## Screening crystals of space group Pmm2 that contain tin for a given Young's modulus

The aim is to find which of 10 crystals of space group Pmm2 that contain tin has a Young's modulus of 41.05 GPa, within 3.00 GPa. The Young's modulus is calculated for one candidate at a time, with SevenNet-l3i5 in SevenNet. The formation energy of each candidate is known from earlier calculations. The following table lists these values.

| candidate | formation energy (eV/atom) |
|---|---|
| NiAg2Sn | 0.02 |
| BaZr2SnO6 | -2.80 |
| Au3Pd3Sn2 | -0.28 |
| Cu3Pt3SnSb | -0.18 |
| AlCu6Sn | -0.10 |
| Cu3Pd3Sn2 | -0.29 |
| SrZr2SnO6 | -2.80 |
| CuAg5Sn2 | 0.01 |
| Ag3Pd3Sn2 | -0.29 |
| Cu5Ag7Sn3Sb | 0.05 |

For crystals of space group Pmm2 that contain tin, earlier results link formation energy and Young's modulus. Those with a higher formation energy mostly have a lower Young's modulus. This relation guides the choice.

CuAg5Sn2 is calculated first. The result is 34.09 GPa. Since the result is too low, Cu3Pt3SnSb is chosen next for its lower formation energy of -0.18 eV/atom. It yields 40.38 GPa. This value is within the tolerance. The search thus ends after two runs with this crystal.